The search covers 12 crystals of space group I4_1/amd for a minimum direct gap of 3.811 eV ± 0.200 eV. Each candidate is calculated separately with PBEsol in FLEUR. All structures had been relaxed with r2SCAN before these calculations. The table gives the known mean atomic mass of every candidate.

```
candidate	mean atomic mass (u)
TiO2	27
SnO2	50
LuInN2	79
AuCl	116
LiAlO2	16
LiGaO2	27
ZrO2	41
LiInS2	46
LiInO2	38
LiScO2	21
HfSiO4	45
ScInN2	47
```

For crystals of space group I4_1/amd, earlier results link a higher mean atomic mass to a smaller minimum direct gap in most cases. This trend guides which candidate comes next. First run: LiAlO2, giving 6.410 eV. To bring the value down, ScInN2 (mean atomic mass 47 u, so higher) is tried: 1.660 eV. Estimating linearly, the target corresponds to a mean atomic mass of about 33 u. LiInO2, at 38 u, is run next and gives 2.524 eV. LiScO2 follows, chosen for its lower mean atomic mass of 21 u. Result: 3.888 eV. The result lies within the tolerance, so the search stops at this crystal.